For Ga2CS (R3m), the transverse strain depends on the strain along [0001] under uniaxial stress. The aim is to find the setting that gives -0.12 % within a tolerance of 0.03 %, and PBEsol calculations in GPAW 26.7.0 are used for this. The settings at which a calculation may be performed are restricted to -2, -1, +1 and +2 %.

A starting value of -0.24 % is obtained at +2 %. It is known that a crystal that is stretched in one direction usually shrinks across it. With the current value too low, the setting is therefore moved to -1 %, and 0.15 % is obtained. From a linear estimate based on the last two results, the target should be reached near +1.1 %. The run is therefore made at +1 %, the closest setting available, and -0.13 % is obtained. The target of -0.12 % is thus met within the tolerance, and the search is complete after three runs.